Let us ask at what pressure the density of TaNbO5 (Pm) equals 6.17 g/cm³, allowing a tolerance of 0.05 g/cm³. The answer comes from calculations with LDA, made in VASP. For this question the available settings are 0, 4, 8 and 12 GPa, and the answer must be drawn from among them.

A first calculation at 4 GPa yields 6.32 g/cm³. The value so far is too high. Since pressure raises the density, the next setting lies on the side that corrects this, and it is 0 GPa. It gives 6.20 g/cm³. The target of 6.17 g/cm³ is thus met within the tolerance, and the search ends.